### The volume per atom of Sc (hcp) as a function of strain along [0001] under uniaxial stress: search for the target value

The strain along [0001] under uniaxial stress at which the volume per atom of Sc (hcp) reaches 23.53 Å³ within 0.03 Å³ is sought. It is determined by PET-OMAD-S calculations with UPET. Runs are restricted to -4.5, -3, -1.5 and 0 %, and no other settings can be used.

A first run is made at 0 %, giving 23.62 Å³. It is known that stretching a crystal usually gives it more volume. With the current value too high, -1.5 % was therefore chosen next, and 23.47 Å³ was obtained. The search ends without a match. The results for -1.5 % and 0 %, which are adjacent settings, bracket 23.53 Å³, yet both fall outside the tolerance. -1.5 % comes closest, at 23.47 Å³. Linear interpolation places the target at roughly -0.9 %.